The question is simple: for which share of Zn replaced by Mg does the band gap of Zn3HgSe2S2 (Cm) come to 0.85 eV, within a margin of 0.06 eV? Calculations with PBE in GPAW supply the answer. The calculations can only be run at a fixed set of settings, however: 0, 33.3, 50, 83.3 and 100 %.

The first run, at 33.3 %, gives 1.03 eV. This is above the target, but one run alone cannot say in which direction to move. A second run at 83.3 % gives 1.42 eV. The linear estimate from the two latest runs is about 10 %. Running at 0 %, the nearest possible setting, gives 0.75 eV. Neither 0 % nor 33.3 % will do, although the target of 0.85 eV sits between their results. These are neighbouring settings, so nothing in between is available. The best that can be offered is 0 %, at 0.75 eV, while a linear estimate places the ideal setting near 12 %.